The energy above the bulk of sheets that contain selenium compared with a target value

The task is to find, among 12 sheets that contain selenium, one with an energy above the bulk of 0.318 J/m², to within 0.006 J/m². Each candidate is calculated separately with PBE+D4 in CP2K. Previous calculations provide the mean nearest-neighbour distance of each candidate. They are listed in the table below.

```
candidate,form,mean nearest-neighbour distance (Å)
InSe,3 layers,2.6685
Bi2Te2Se,2 layers,3.0560
Ga2TeSe,2 layers,2.5158
BiSbTe2Se,2 layers,3.0112
Bi2TeSe2,single layer,2.9411
Bi4Te2Se3S,2 layers,2.9378
Bi2SbAsTe5Se,single layer,2.9556
Bi2Sb2Te3Se3,single layer,2.9235
Sb2Te2Se,3 layers,2.9731
GaSe,single layer,2.4619
GaSbTeSe2,3 layers,2.7704
InSbSe3,single layer,2.7774
```

To choose among the candidates, we use what earlier results for sheets that contain selenium show: a larger mean nearest-neighbour distance mostly comes with a higher energy above the bulk.

For Bi2TeSe2, the first candidate, the calculated energy above the bulk is 0.419 J/m². Since the result lies above the target, we turn to a crystal with a smaller mean nearest-neighbour distance. This is InSe, at 2.6685 Å, and it gives 0.317 J/m². That is within the tolerance of the target, and this crystal is the one we wanted.